A search of crystals of space group Pm that contain oxygen for a specified band gap

Using revTPSS in VASP 6.6.1, we compute the band gap of 13 crystals of space group Pm that contain oxygen one by one until a candidate reaches 1.43 eV within 0.10 eV. We relax all crystal structures with r2SCAN before these calculations. We list the known mean atomic mass of the candidates below.

| candidate | mean atomic mass (u) |
|---|---|
| Y7InO12 | 46.46 |
| YIn3O6 | 52.94 |
| FeHSeO | 37.96 |
| MgZn3Cd4O8 | 49.88 |
| Nb2BiSbO10 | 48.32 |
| Nb2VSbO10 | 37.04 |
| HfTi2Pb3O9 | 69.32 |
| ZrTi2Pb3O9 | 63.50 |
| La3In4BiO12 | 63.85 |
| K2NaTaNb2O9 | 40.80 |
| LaIn4Bi3O12 | 70.86 |
| YInO3 | 50.34 |
| Ti2SnPb3O9 | 65.34 |

The choice follows a trend from earlier results: among crystals of space group Pm that contain oxygen, a higher mean atomic mass mostly comes with a larger band gap.

1. We start with HfTi2Pb3O9 and obtain a band gap of 2.09 eV.
2. This is too high, so we turn to a crystal with a lower mean atomic mass: ZrTi2Pb3O9, with a mean atomic mass of 63.50 u, gives 2.12 eV.
3. The rule of thumb fails for ZrTi2Pb3O9, whose result lies further from the target. The mean atomic mass alone thus does not determine the result, and we continue. Since the result is too high, the next candidate has a lower mean atomic mass. YIn3O6 (52.94 u) gives 1.49 eV.

The value matches the target of 1.43 eV within the tolerance, so this crystal ends the search after three runs.